The aim is to find, among 14 crystals that contain indium, one with an effective hole mass of 1.59 mₑ ± 0.06 mₑ. Candidates are calculated one by one with r2SCAN in VASP. The table below lists the band gap of each candidate from earlier calculations.

```
candidate        structure  band gap (eV)
InS                   Pnnm           1.83
Mg3Zn3In4N8             C2           0.31
Lu3Al4InO12             R3           3.90
AlIn2N3               P3m1           0.72
Y2ScInN4                Cm           1.38
Cs2LiInCl6            R-3m           3.98
Y7InO12                 Pm           3.51
ScAl2InO6            P-3m1           3.62
In3AsP2               Imm2           0.68
Al5InAs3P3              Cm           1.79
Al3Ga2InAs5P            Cm           1.49
In6P5N                P31m           0.35
In4Br3Cl                Cm           1.31
Sc3Al3GaIn4BN12         P3           1.67
```

Earlier results for crystals that contain indium show that those with a larger band gap mostly have a larger effective hole mass. This guides the choice.

We start with In6P5N, which gives 0.15 mₑ.

To bring the value up, a crystal with a larger band gap is chosen. This is Y7InO12 (3.51 eV), which gives 1.27 mₑ.

This is too low. A crystal with a larger band gap is next: Cs2LiInCl6, with 3.98 eV. It gives 1.72 mₑ.

Drawing a straight line through the last two results gives a band gap near 3.84 eV. Next is Lu3Al4InO12, with 3.90 eV. It gives 1.93 mₑ.

For Lu3Al4InO12, the value moved the wrong way. The band gap is therefore not the only factor. The search goes on. To bring the value down, a crystal with a smaller band gap is chosen. This is ScAl2InO6 (3.62 eV), which gives 1.59 mₑ.

That is within the tolerance, so this crystal is the one sought. The search took five runs.